**Screening crystals that contain yttrium for a target elastic constant C33**

This search looks among 14 crystals that contain yttrium for one with an elastic constant C33 of 151.02 GPa, within 10.00 GPa. Candidates are calculated one by one with MACE-MPA-0 in MACE.

Earlier calculations give the mean nearest-neighbour distance of each candidate. The table lists these values.

```
candidate,mean nearest-neighbour distance (Å)
YAlRu3Si (P6_3/mmc),2.582
NaYBiI (P4/mmm),3.168
GdYSi4 (I-4m2),2.581
YInO3 (R32),2.209
Y3Zn2Cu (P4/mmm),3.056
YIn2BN4 (I4/mmm),1.877
Y4GaN5 (R-3m),2.381
Y2InPb5 (I4/mmm),3.421
Y2ScAlO6 (P4/mmm),2.049
YZnPt (I4mm),2.871
Y2PdO4 (I4/mmm),2.157
Y4InN5 (R-3m),2.429
YAsO3 (R3m),1.904
YIn2N3 (P-3m1),2.388
```

For crystals that contain yttrium, earlier results link the mean nearest-neighbour distance and the elastic constant C33. A larger mean nearest-neighbour distance mostly means a lower elastic constant C33. The choice of candidates follows this rule. YIn2BN4 is the first candidate. It gives 481.96 GPa. The result is above the target. The next choice is NaYBiI, with a larger mean nearest-neighbour distance of 3.168 Å. It gives 55.39 GPa. A straight line through the last two results puts the target at a mean nearest-neighbour distance of about 2.879 Å. Of the candidates left, YZnPt comes nearest, with 2.871 Å. It gives 151.91 GPa. This is the crystal we were looking for. No more candidates are needed.